Finding a crystal with a set ionisation energy among films with (11-20) faces

The task is to find which of 9 films with (11-20) faces has an ionisation energy of 5.371 eV, within 0.030 eV. The ionisation energy is calculated for one candidate at a time, with PBE+D3(BJ) in SIESTA. The structures used here come from an earlier relaxation with PBEsol. The following table gives the band gap of each candidate. The values come from earlier calculations.

| candidate | crystal structure | film | band gap (eV) |
|---|---|---|---|
| Al2GaIn2As5(11-20) | R3m | 6.2 Å | 0.4 |
| GaInN2(11-20) | P3m1 | 8.4 Å | 0.8 |
| GaN(11-20) | R-3m | 6.3 Å | 0.7 |
| Be2CdHgS4(11-20) | P3m1 | 7.5 Å | 2.1 |
| Al2GaSb3(11-20) | – | 9 Å, Sb at the surface | 0.7 |
| Al4Ga2Sb3As3(11-20) | – | 9 Å, As at the surface | 0.9 |
| HgCdTe2(11-20) | P3m1 | 9.2 Å | 1.5 |
| GaInSb2(11-20) | P3m1 | 8.9 Å | 1.0 |
| Al4Ga2Sb3P3(11-20) | – | 9 Å, P at the surface | 0.7 |

Among films with (11-20) faces, a larger band gap mostly goes with a higher ionisation energy. The search uses this to pick candidates. The first candidate is GaInSb2(11-20). Its ionisation energy comes out as 4.628 eV. This result is too low. A crystal with a larger band gap is therefore next. This is Be2CdHgS4(11-20), with a band gap of 2.1 eV. It gives 5.654 eV. The value is above the target. The next candidate should have a smaller band gap. HgCdTe2(11-20) has 1.5 eV, and it gives 5.136 eV. The band gap of the wanted crystal is expected between 1.5 eV and 2.1 eV. This follows from the results so far and the rule used in the search. No untried candidate falls between these values. The search closes after three runs. The nearest result is that of HgCdTe2(11-20), at 5.136 eV.